Search among films that contain carbon for a target electron affinity

The question was which of 12 films that contain carbon had an electron affinity of 4.085 eV, within 0.100 eV. It was answered by r2SCAN calculations in VASP 6.6.1, one candidate after another.

The table below lists the band gap of the candidates, taken from earlier calculations.

```
candidate,crystal structure,film,band gap (eV)
KSeCN(010),Pbcm,10.0 Å,4.25
LiBC(11-20),P6_3/mmc,4.1 Å,0.50
Li2CN2(100),I4/mmm,7.3 Å,4.09
CaC2(110),I4/mmm,8.1 Å,1.92
NbSiC2(11-20),R3m,6.4 Å,0.15
K2PtC2(11-20),P-3m1,10.4 Å,0.76
GeSn5C4(11-20),R3m,3.7 Å,0.88
Si2GeC5(010),Cm,6.0 Å,0.58
CaCN2(11-20),R-3m,7.4 Å,3.43
Si5C(100),I-4m2,"7.1 Å, H-capped",0.38
CsCSN(100),Pnma,8.2 Å,4.77
ScGa3C3(11-20),P-6m2,6.9 Å,0.50
```

Candidates were chosen using a trend seen in earlier results for films that contain carbon, where a larger band gap mostly came with a smaller electron affinity.

The first candidate was K2PtC2(11-20), with an electron affinity of 1.474 eV. Since the value was too low, NbSiC2(11-20) was calculated next, as its band gap of 0.15 eV was smaller. The result was 4.027 eV. This crystal satisfied the target within the tolerance, and no further candidates were checked.